The aim of this series of runs is to find the shear strain between [010] and [100] at which the mean nearest-neighbour distance of Co2SiGe (P2_1) reaches 2.331 Å, within 0.001 Å. Each run is a PBE calculation in GPAW. Calculations in this data set can be run only at 0, +1.8, +3.6 and +5.4 %, and no intermediate settings are available.

A first calculation at 0 % returns 2.345 Å.
The search began at one end of the settings, where the result turned out too high. Only one direction was left open after that, and the following run, at +3.6 %, gave 2.337 Å.
A linear estimate from the last two runs places the target near +6.3 %, so the next run is made at the nearest available setting, +5.4 %. It yields 2.331 Å.
This is within the tolerance of the target, so the search ended here after three runs.